At which strain along [110] under uniaxial stress does the transverse strain of Mg2ZnCdO4 (P-4m2) reach 0.829 %, within 0.080 %? We answer this with PET-OMat-S calculations in UPET. The settings available for the runs are -2, -1, +1 and +2 %, and no others.

The search opens with a run at +1 %, which gives -0.401 %. The current value is too low. From physics, a crystal that is stretched in one direction usually shrinks across it. That points us to -1 %, and the run gives 0.420 %. A straight line through the last two runs reaches the target at about -2.0 %. The nearest available setting is -2 %, which gives 0.836 %. The result matches the target within the tolerance, so we stop here.

All runs so far are collected in the following table, in chronological order.

| strain (%) | transverse strain (%) |
|---|---|
| 1 | -0.401 |
| -1 | 0.420 |
| -2 | 0.836 |